The goal is a minimum direct gap of 2.2 eV for TaNbO5 (Pm), within 0.1 eV, by adjusting the biaxial strain in the (001) plane. The runs below were done with revPBE in GPAW. Before these calculations, the structures had been relaxed with a different method, PBEsol. The set of settings is fixed at -1.2, 0, +1.2 and +2.4 %, and runs outside that set are not possible.

The first run, at 0 %, gives 2.5 eV. Too high so far. To see which way the value moves, a second run at +2.4 % is needed, and it gives 2.0 eV. The linear estimate from the last two runs is about +1.4 %. The nearest setting I can use is +1.2 %, and it gives 2.2 eV. That is within tolerance of the target, so the search stops here.